The question is which of 11 crystals that contain thallium has a formation energy of -0.464 eV/atom, to within 0.060 eV/atom. The formation energy is calculated for one candidate at a time with SevenNet-0+D3(BJ) in SevenNet.

Values of volume per atom already calculated for the candidates:

```
candidate      structure  volume per atom (Å³)
LuTlAsCl             R3m                 27.41
NaTlF2              R-3m                 16.43
ZnGaTlO4             R3m                 12.57
Ga2Tl2TeSe3         P3m1                 29.02
Al2GaTl3TeSe5         Cm                 28.45
Ga3Tl3TeSe5           Cm                 28.56
GaTlBi2O6          P-6m2                 15.03
GaTlSeS             P3m1                 25.27
AlGa2Tl3TeSe5         Cm                 28.37
Al3Tl3TeSe5           Cm                 28.43
NbTlO4              P2/c                 12.93
```

Among crystals that contain thallium, a larger volume per atom has mostly gone with a higher formation energy in earlier results. The search uses this as a guide.

A first run on Ga3Tl3TeSe5 returns a formation energy of -0.349 eV/atom.

That is too high, so a crystal with a smaller volume per atom is next: LuTlAsCl, whose volume per atom is 27.41 Å³. It gives -1.252 eV/atom.

On a straight line through the last two results, the target would lie at a volume per atom of roughly 28.41 Å³. Among the remaining candidates Al3Tl3TeSe5 comes closest, with 28.43 Å³. It gives -0.435 eV/atom.

This is the crystal we were looking for, so the search stops here.